This memo tracks a search through 12 films that contain rhodium for a maximum atomic spin moment of 3.065 μB, within 0.100 μB. Each candidate is run separately with PBEsol in FLEUR MaX-R8.1. We did not relax the structures in this step. That had already been done with PBE.

We already have the density of states near the Fermi level of every candidate from earlier calculations. The table sums it up.

```
candidate,crystal structure,film,DOS within 0.2 eV of the Fermi level (states/eV per atom)
FeRh2(001),–,"12 Å, Fe at the surface",1.549
In2Fe3Rh5(110),–,"11 Å, In at the surface",0.689
Zr2Fe3Rh5(110),–,"11 Å, Zr at the surface",1.026
PdPtRh(0001),–,"14 Å, Pt at the surface",2.028
CoRh2(11-20),–,"8 Å, Co at the surface",1.895
CuRh(11-20),WC type,8.0 Å,1.350
PtRh(111),–,"9 Å, Rh at the surface",2.079
Mg2Fe3Rh5(110),–,"11 Å, Mg at the surface",0.644
NiRh2(001),–,"12 Å, Ni at the surface",1.673
Co2Rh(10-10),CdI2 type,11.3 Å,1.307
FeRh(110),–,"11 Å, Fe at the surface",0.866
NiPtRh(0001),–,"14 Å, Ni at the surface",2.005
```

The choice is guided by earlier results for films that contain rhodium, where a higher density of states near the Fermi level usually came with a smaller maximum atomic spin moment.

For the first candidate, PtRh(111), the maximum atomic spin moment is 0.615 μB. We fell short, so the next pick has a lower density of states near the Fermi level. That is Zr2Fe3Rh5(110), with 1.026 states/eV per atom, giving 3.147 μB. The search is done, since this crystal is the match. Total: two runs.